This page tracks a search through 13 crystals that contain selenium for a formation energy of -0.60 eV/atom within 0.06 eV/atom, with each candidate calculated separately in SevenNet at the SevenNet-0 level. Below, each candidate is shown with its mean atomic mass, known beforehand.

```
candidate	structure	mean atomic mass (u)
Li2Ga2Se3S	C2	52.79
BaAg2Se2	P-3m1	102.20
Na3Y3Se5S	Cm	63.55
MgZn3Se2S2	Amm2	55.31
GaInAg2Se4	P222_1	89.52
NaYSeS	Cm	55.73
CdGeSe2	P4/mmm	85.75
TlCuSe2	I-42d	106.47
Mg3ZnCd2Se3S3	P31m	58.02
WSnSeS3	Ima2	79.62
NbSe2F	Amm2	67.46
Sn2Te2SeS	C2/m	100.61
Ag2Au2TeSe	Amm2	136.04
```

Among crystals that contain selenium, a higher mean atomic mass has mostly gone together with a higher formation energy in earlier results. We use this to choose the next candidate. The first candidate is CdGeSe2, and its formation energy comes out as -0.35 eV/atom. Because the result is too high, we choose WSnSeS3 next, whose mean atomic mass of 79.62 u is lower. Its value is -0.50 eV/atom. Drawing a straight line through the two latest results suggests a mean atomic mass of roughly 75.53 u. The closest remaining crystal is NbSe2F, at 67.46 u, which yields -1.18 eV/atom. The search ends here without a match. Going by the results so far and the rule that guided the search, the crystal we are after should have a mean atomic mass between 67.46 u and 79.62 u, but none of the candidates we have not yet tried falls in that range. The closest result came from WSnSeS3, at -0.50 eV/atom.